Calculations with PBE in GPAW are used to determine the pressure at which the lattice parameter a of Si3SnO8 (Fmm2) equals 5.465 Å, within a tolerance of 0.002 Å. Each run must use one of the following settings: 0, 1, 2, 3 and 4 GPa.

At 0 GPa, the calculation yields 5.474 Å. Because the current value is too high and pressure usually shortens the lattice parameters, the setting is moved accordingly. The run at 1 GPa gives 5.465 Å. This result lies within the tolerance of the target, and the search ends here.